For Fe (bcc), I'm looking for the share of Fe replaced by Ni that gives a density of 8.33 g/cm³ ± 0.04 g/cm³, using PET-OMat-S in UPET. For this check, the available settings are 0, 25, 50, 75 and 100 %, so the answer has to come from one of those.

Starting at 0 % gives 8.14 g/cm³. The value from the first run is too low, and that run used the end setting of the range. So the only settings worth trying are on the opposite side. With 25 % the result is 8.18 g/cm³. The value is closer but not there yet, so 75 % is next. It gives 8.65 g/cm³. The last two runs, joined by a straight line, hit the target at roughly 41 %. 50 % is the nearest setting I can use, and it gives 8.31 g/cm³. That is within the tolerance, so the search stops here.

A summary of each run follows, listed in the order it was done.

\begin{tabular}{lr}
\hline
share replaced (\%) & density (g/cm³) \\
\hline
0 & 8.14 \\
25 & 8.18 \\
75 & 8.65 \\
50 & 8.31 \\
\hline
\end{tabular}